The density of LaYCuO4 (Aem2) as a function of biaxial strain in the (010) plane

At which biaxial strain in the (010) plane the density of LaYCuO4 (Aem2) reaches 6.281 g/cm³, within 0.020 g/cm³, is determined below by a series of MACE-MPA-0 calculations in MACE. The available runs are restricted to the settings -2.4, -1.2, 0, +1.2 and +2.4 %.

Starting at 0 %, the calculation returns 6.326 g/cm³. The last value was too high. Because stretching a crystal usually lowers its density, the search continued at +2.4 %, where the value is 6.157 g/cm³. A linear estimate from the last two runs places the target near +0.6 %. The closest setting available, +1.2 %, yields 6.241 g/cm³. Neither 0 % nor +1.2 %, which are neighbours among the available settings, gives a result within the tolerance, although the target of 6.281 g/cm³ lies between them. The nearest is +1.2 % with 6.241 g/cm³. Interpolating linearly, the target would be reached at about +0.6 %.